We look for a crystal among 10 gallium-doped crystals whose maximum gap near the Fermi level is 1.849 eV, to within 0.070 eV. Each candidate is calculated in turn, using r2SCAN+D3(BJ)-ATM in the unnamed plane-wave code. The table below gives the distance to the site's neighbours of each candidate, taken from earlier calculations.

| candidate | crystal structure | defect | mean distance to neighbours (Å) |
|---|---|---|---|
| Zn2Si2As3P | C2 | Ga-doped, cell of 48 atoms | 2.40 |
| ZnCdTe2 | R3m | Ga-doped, cell of 28 atoms | 2.71 |
| Ag2HgSiS4 | I-42m | Ga-doped, cell of 32 atoms | 2.47 |
| SrTiO3 | cubic perovskite | Ga-doped, cell of 40 atoms | 1.97 |
| ZnCu2SiSe4 | I-4 | Ga-doped, cell of 32 atoms | 2.55 |
| In2Si2O7 | Fd-3m | Ga-doped, cell of 44 atoms | 1.96 |
| Al6InSb7 | R3m | Ga-doped, cell of 56 atoms | 2.64 |
| ZnCu2SiS4 | Pmn2_1 | Ga-doped, cell of 32 atoms | 2.26 |
| CN | Pnnm | Ga-doped, cell of 64 atoms | 1.78 |
| In2S3 | R-3c | Ga-doped, cell of 30 atoms | 2.50 |

For gallium-doped crystals, earlier results link the distance to the site's neighbours and the maximum gap near the Fermi level. Where the distance to the site's neighbours is larger, the maximum gap near the Fermi level is mostly smaller. This guides the selection. We start with Ga-doped SrTiO3. The calculation gives 2.328 eV. The result exceeds the target. So we choose Ga-doped ZnCu2SiS4, whose distance to the site's neighbours is larger at 2.26 Å. Its result is 1.863 eV. This is the crystal that was looked for. No further candidates need to be checked.